Calculations with MACE-MPA-0 in MACE are made, candidate by candidate, to find which of 13 crystals of two elements reaches a maximum zone-centre phonon frequency without LO shift of 94.93 cm⁻¹ within 10.00 cm⁻¹.

The table below lists the known mean atomic mass of each candidate.

| candidate | structure | mean atomic mass (u) |
|---|---|---|
| Mg7Hf | Fm-3m | 44 |
| BaAu5 | P6/mmm | 187 |
| Fe3Sn | Fm-3m | 72 |
| Ir2P | antifluorite | 138 |
| GePb | wurtzite | 140 |
| Ni4N | P-43m | 50 |
| SiGe3 | C2/m | 61 |
| V7Ru | I4/mmm | 57 |
| TiAl | P4/mmm | 37 |
| PtBi2 | I4/mmm | 204 |
| NiSb | NiAs type | 90 |
| Ir3W | Cu3Au type | 190 |
| ZnTe | wurtzite | 96 |

A trend is known from earlier results for crystals of two elements: a higher mean atomic mass mostly goes with a lower maximum zone-centre phonon frequency without LO shift. It is applied here to guide the choice. The search starts with TiAl, which gives 272.98 cm⁻¹. With the result too high, ZnTe is calculated next, as its mean atomic mass of 96 u is higher. The value obtained is 166.75 cm⁻¹. A linear estimate from the last two results places the target at a mean atomic mass near 136 u. The closest remaining candidate is Ir2P, at 138 u, which yields 299.33 cm⁻¹. Contrary to the rule of thumb, the value for Ir2P lies further from the target. The mean atomic mass is therefore not the only factor, and the search goes on. A higher mean atomic mass is sought because the last value is too high. The candidate PtBi2 (204 u) is taken and gives 89.48 cm⁻¹. The crystal sought is thereby found, and no further candidates are examined.